The task is to find, among 8 crystals of space group P3m1 that contain oxygen, one with a density of 4.2 g/cm³, within 0.2 g/cm³. Candidates are calculated one by one with PBE in SIESTA 5.4.2.

For guidance, here is the known mean atomic mass of each candidate:

| candidate | mean atomic mass (u) |
|---|---|
| VWCO | 65.7 |
| NbWCO | 76.2 |
| TaWCO | 98.2 |
| LaScO3 | 46.4 |
| Cd5CoO6 | 59.7 |
| LaLuSO2 | 75.6 |
| AlGaCO | 31.2 |
| LaLuO3 | 72.4 |

Among crystals of space group P3m1 that contain oxygen, those with a higher mean atomic mass mostly have a higher density. We use this trend to choose the next candidate.

We start with VWCO, which gives 9.3 g/cm³. Since the result is too high, the next choice is AlGaCO, with a lower mean atomic mass of 31.2 u. The calculation gives 4.1 g/cm³. This crystal is the one we were looking for. The search ends after two runs.